Among 8 crystals of space group Pm that contain phosphorus, we seek one with a band gap of 0.41 eV to within 0.03 eV, calculating the band gap with PBE in ABINIT 10.8.3 for one candidate at a time. All structures had been optimised with PBEsol before the present calculations. Known values of the mean atomic mass for all candidates are summarised as follows.

| candidate | mean atomic mass (u) |
|---|---|
| Ga2In2SbAs2P | 83.96 |
| AlGa7As5P3 | 61.41 |
| AlGa7SbAs5P2 | 67.09 |
| Al5GaP6 | 32.54 |
| Al3Ga3Sb2As2P2 | 62.12 |
| Ga3InAs2P2 | 66.97 |
| Al2GaInSbAsP2 | 62.14 |
| GaInAsP | 72.61 |

The choice of candidates is guided by the observation, from earlier results for crystals of space group Pm that contain phosphorus, that a higher mean atomic mass tends to coincide with a smaller band gap.

1. For the first candidate, Ga2In2SbAs2P, the calculated band gap is 0.00 eV.
2. Since the result lies below the target, the next candidate should have a lower mean atomic mass. The choice is GaInAsP (72.61 u), giving 0.41 eV.

As this matches the target within the tolerance, the crystal sought has been found and the search terminates.